Target for this series: a density of 6.3 g/cm³ for TaVC2 (P-6), within 0.2 g/cm³, by adjusting the share of Ta replaced by Nb. Calculations are done with PBEsol in GPAW. Calculations could be carried out only at the following settings: 0, 33.3, 66.7 and 100 %.

At 66.7 %, the result was 7.4 g/cm³.

The value exceeds the target, and one run alone does not indicate the direction. A second run at 0 % gave 9.6 g/cm³.

Since the previous step led away from the target, 100 % was tried on the other side. The result was 6.3 g/cm³.

The target is thus met within the tolerance, and the search concludes.